## Locating a desired surface energy among films that contain silicon

I searched 9 films that contain silicon for a surface energy of 2.12 J/m² within 0.06 J/m². The surface energy of each candidate was computed individually with PBEsol in GPAW.

The table below lists the mean nearest-neighbour distance of each candidate, taken from earlier calculations.

| candidate | crystal structure | film | mean nearest-neighbour distance (Å) |
|---|---|---|---|
| MoSi2(110) | I4/mmm | 9.0 Å | 2.539 |
| ScVSiGe(010) | Pmc2_1 | 10.1 Å | 2.510 |
| ZrCuSiP(100) | P4/nmm | 3.6 Å | 2.370 |
| Si5Pb(110) | C2/m | 11.6 Å | 2.393 |
| Ta2Si(101) | I4/mcm | 5.8 Å | 2.558 |
| SnSiO4(010) | Cmmm | 16.1 Å | 1.850 |
| TiSiO4(100) | Cmmm | 6.2 Å | 1.759 |
| Si6GeC(010) | Cm | 3.7 Å | 2.062 |
| Ti2SiGe(010) | C2/m | 9.1 Å | 2.597 |

Among films that contain silicon, a larger mean nearest-neighbour distance has mostly gone with a higher surface energy in earlier results. This guided the choice of candidates.

I began with TiSiO4(100), which gave 0.58 J/m². To bring the value up, I chose ZrCuSiP(100), whose mean nearest-neighbour distance is larger at 2.370 Å. Its result was 1.83 J/m². From the last two results, a linear estimate pointed to a mean nearest-neighbour distance of about 2.512 Å. Among the remaining candidates, ScVSiGe(010) was closest, with 2.510 Å, and its result was 2.09 J/m². With this result inside the tolerance, this crystal is the one sought, found after three runs.